For GaN (zinc blende), I searched for the biaxial strain in the (001) plane that sets its electronic permittivity to 6.19, within 0.01, using PBE+D3(BJ)-ATM in the unnamed code. Only the following settings could be computed: -2.4, -1.2, 0, +1.2 and +2.4 %.

The first calculation, at 0 %, comes out at 6.02.

That is too low, and one run does not tell me which way to go, so I tried +2.4 % next. It gives 6.19. Since this is within the tolerance, there was no need for another run.